For LiAlPI (P6_3mc), the aim is to find the biaxial strain in the (0001) plane at which the in-plane stress becomes 1.11 GPa, within 0.10 GPa. This was done with PET-MAD-S 1.6, using UPET 0.3.1. Keep in mind that we can run it at -2, -1, +1 and +2 %, and at no other setting.

I started at +1 %, which gave 0.60 GPa.

The value so far is too low. Since more stretching needs more tensile stress, the next setting belongs on the side that corrects this, so I tried +2 %, which gives 1.10 GPa.

This result is close enough to 1.11 GPa, so no further runs are needed. The search took two runs in total.